The goal is a crystal with a substitution energy of 0.25 eV, within 0.02 eV, from a pool of 14 zinc-doped crystals that contain selenium. Calculations with MACE-MPA-0+D3(BJ), run in MACE 0.3.16, check the candidates one by one.

Earlier calculations supply one number per candidate, the change in volume per atom:

```
candidate   crystal structure                                                                 defect  change in volume (%)
In5AgSe4S4              P-42m                                             Zn-doped, cell of 28 atoms                −2.446
Al4TeSeS2                P3m1                                             Zn-doped, cell of 32 atoms                −0.456
Cd2TeSe                  P3m1                                             Zn-doped, cell of 32 atoms                −1.374
Ga4SeS3                    Cm                                             Zn-doped, cell of 32 atoms                 0.600
GaCuSe2                 I-42d                                             Zn-doped, cell of 32 atoms                 0.034
Al4TeSe2S                P3m1  Zn-doped, +0.75% biaxial strain in the (0001) plane, cell of 32 atoms                 1.102
GaInSe2                 P-3m1   Zn-doped, −1.2% biaxial strain in the (0001) plane, cell of 32 atoms                 0.125
GaIn3Se2S2               P3m1     Zn-doped, −3% biaxial strain in the (0001) plane, cell of 32 atoms                 0.007
Ga3InSe4                 P3m1                                             Zn-doped, cell of 32 atoms                −0.547
Sb4Te5Se                 R-3m                                             Zn-doped, cell of 30 atoms                −1.804
Ga3InSe2S2               P3m1                                             Zn-doped, cell of 32 atoms                −0.862
GaInSeS                   R3m                                             Zn-doped, cell of 28 atoms                −0.981
Al4Te2SeS                P3m1                                             Zn-doped, cell of 32 atoms                 0.335
GaSe                 P6_3/mmc                                             Zn-doped, cell of 32 atoms                 0.989
```

Among zinc-doped crystals that contain selenium, a larger change in volume per atom has mostly gone with a higher substitution energy in earlier results, and the search uses this to pick candidates.

For Zn-doped Al4TeSeS2, the first candidate, the result is 0.61 eV.

That is too high, so the next candidate should have a smaller change in volume per atom: Zn-doped Sb4Te5Se, at −1.804 %. It gives 0.05 eV.

A straight line through the last two results puts the target at a change in volume per atom of about −1.323 %. Of the crystals left, Zn-doped Cd2TeSe comes nearest, at −1.374 %, and gives −0.13 eV.

Against the rule of thumb, Zn-doped Cd2TeSe takes us further from the target. The change in volume per atom is evidently not the only thing that counts, and the search continues. Since the result is too low, the search turns to Zn-doped Ga3InSe4, whose change in volume per atom is larger at −0.547 %. Its result is 0.24 eV.

This is the crystal the search was looking for, found after four runs.